**Which biaxial strain in the (001) plane gives SiGe (zinc blende) the minimum direct gap I want**

I wanted the biaxial strain in the (001) plane at which SiGe (zinc blende) has a minimum direct gap of 1.673 eV, to within 0.010 eV. To find it, I ran PBEsol in Quantum ESPRESSO 7.5. The only settings available for runs are -1, -0.5, 0, +0.5 and +1 %.

I began with +1 % and got 1.423 eV.

The next run uses +0.5 % and gives 1.529 eV. I chose it because the first run, made at the extreme setting, gave a result that was too low, so only settings on one side were left.

A straight line through the last two runs reaches the target at about -0.18 %. The nearest setting available is 0 %, which gives 1.636 eV.

That step went the right way but not far enough, so I went further, to -0.5 %. It gives 1.677 eV.

That is within the tolerance, so the search ends here.

For exactly 1.673 eV, interpolation between the runs gives about -0.451 %.

For reference, I have collected all of these runs below in the order I ran them.

| strain (%) | minimum direct gap (eV) |
|---|---|
| 1 | 1.423 |
| 0.5 | 1.529 |
| 0 | 1.636 |
| -0.5 | 1.677 |